For Hf3TiO8 (Pmmm), we look for the pressure at which the lattice parameter b equals 4.9808 Å within a tolerance of 0.0010 Å. The answer is found by running r2SCAN calculations in VASP 6.6.1 at several settings. The settings available for runs are 0, 1.5, 3 and 4.5 GPa, and each run uses exactly one of them.

The initial run is made at 1.5 GPa and gives 4.9717 Å. The result up to here was too low. Given that pressure usually shortens the lattice parameters, the appropriate next setting was 0 GPa, and it gave 4.9806 Å. As this lies within the tolerance of the target, the search ended at this point.